Finding the strain along [110] under uniaxial stress that gives Zr3GeO8 (I-42m) a chosen mean nearest-neighbour distance

Calculations with PBE, run in Quantum ESPRESSO 7.5, can tell us at which strain along [110] under uniaxial stress the mean nearest-neighbour distance of Zr3GeO8 (I-42m) comes to 1.9561 Å, within a tolerance of 0.0005 Å. It helps to keep in mind that the calculations cover just -2, -1, 0, +1 and +2 %, and nothing beyond these settings.

A first calculation at 0 % yields 1.9595 Å. With the current result too high, physics offers a clear hint: stretching a crystal usually moves its atoms apart. Following that hint, the search moves to −1 %, which gives 1.9558 Å. The value now falls within the accepted range around the target, so the search is complete after two runs. The runs also allow an interpolated estimate: exactly 1.9561 Å at about −0.92 %.